## Determination of the pressure yielding a specified density for CsF (rock salt)

The question is at which pressure the density of CsF (rock salt) comes to 5.220 g/cm³, within 0.040 g/cm³. It was answered by calculations with r2SCAN using VASP 6.6.1. The settings available for the runs are limited to 0, 2, 4 and 6 GPa.

The search was begun at 0 GPa, where 4.638 g/cm³ was obtained.

The result up to this point was too low. This, together with the fact that pressure raises the density, led to 4 GPa being calculated next, and 5.196 g/cm³ was obtained. This lies within the tolerance, and the search was ended after two runs.